# Finding a crystal with a given density of states near the Fermi level among crystals that contain niobium

Among 12 crystals that contain niobium, I searched for one whose density of states near the Fermi level is 1.1 states/eV per atom to within 0.1 states/eV per atom. Each candidate was calculated separately with PBEsol in VASP 6.6.1. From earlier calculations I already have the mean nearest-neighbour distance for every candidate, as shown in the following table.

```
candidate            mean nearest-neighbour distance (Å)
NbH2 (fluorite)                                     1.95
TaNbW2C2N2 (Pmm2)                                   2.20
TaNbV2C4 (C2/m)                                     2.13
NbMn (Cmmm)                                         2.55
BaSrTiNbO6 (P4mm)                                   2.14
ZrNb2 (I4/mmm)                                      2.84
HfNbP2 (P-6m2)                                      2.52
TiNbAl3IrRu4 (Amm2)                                 2.56
Sc2Nb2Al3 (P6/mmm)                                  2.68
Nb4Ag (I4/mmm)                                      2.83
Nb2WMoAs4 (Pmm2)                                    2.57
NbW2 (P-3m1)                                        2.76
```

To choose among the candidates, I rely on earlier results for crystals that contain niobium, which show that those with a larger mean nearest-neighbour distance mostly have a higher density of states near the Fermi level. I began with ZrNb2, whose density of states near the Fermi level I calculated as 1.5 states/eV per atom. Since the value exceeds the target, I took TiNbAl3IrRu4, whose mean nearest-neighbour distance is smaller at 2.56 Å. The result was 0.4 states/eV per atom. By a linear estimate from the last two results, the target corresponds to a mean nearest-neighbour distance near 2.74 Å. The closest candidate left is NbW2, at 2.76 Å. It gave 0.4 states/eV per atom. Since the value falls short of the target, I took Nb4Ag, whose mean nearest-neighbour distance is larger at 2.83 Å. The result was 1.1 states/eV per atom. With this result inside the tolerance, I have found the crystal, after four runs.